**Adjusting biaxial strain in the (001) plane to reach a chosen mean nearest-neighbour distance for Ni2PtRuSi4 (Pm)**

The question is at what biaxial strain in the (001) plane the mean nearest-neighbour distance of Ni2PtRuSi4 (Pm) reaches 2.353 Å, to within 0.001 Å. It is answered by calculations with r2SCAN in GPAW. Runs can only be done at -0.8, 0, +0.8 and +1.6 %. Nothing in between is available.

Starting at -0.8 %, the result is 2.341 Å. 0 % was chosen next because stretching a crystal usually moves its atoms apart and the last value was too low. It comes out at 2.345 Å. On a straight line through the last two results, the target would lie at about +1.60 %. The nearest setting to hand is +1.6 %. It gives 2.353 Å. This meets the target of 2.353 Å to within the tolerance, and the search ends.